Searching crystals of space group R3 that contain nitrogen for a target band gap

The task is to find, among 8 crystals of space group R3 that contain nitrogen, a crystal with a band gap of 3.02 eV, to within 0.08 eV. Each candidate is calculated separately with r2SCAN in VASP. The crystal structures were relaxed with PBE before these calculations. The mean atomic mass of every candidate is already known and is listed below.

| candidate | mean atomic mass (u) |
|---|---|
| Al2GaN3 | 27.6 |
| Zr3Si3N8 | 33.6 |
| Al4GaInN6 | 31.4 |
| Hf3Si3N8 | 52.3 |
| Hf3Ge3N8 | 61.8 |
| Si3Ge3N8 | 29.6 |
| Ge3Sn3N8 | 49.0 |
| Al2InN3 | 35.1 |

Within crystals of space group R3 that contain nitrogen, earlier results show that the band gap is mostly smaller when the mean atomic mass is higher. Candidates are chosen with this in mind. First we calculate Al2InN3: the band gap is 2.30 eV. Since the value is below the target, the next choice is Al2GaN3, whose mean atomic mass is lower at 27.6 u. The result is 3.73 eV. Drawing a straight line through the last two results gives a mean atomic mass of about 31.3 u for the target. Next, then, is Al4GaInN6 (31.4 u), with 2.97 eV. This crystal is the one that was looked for, and the search ends.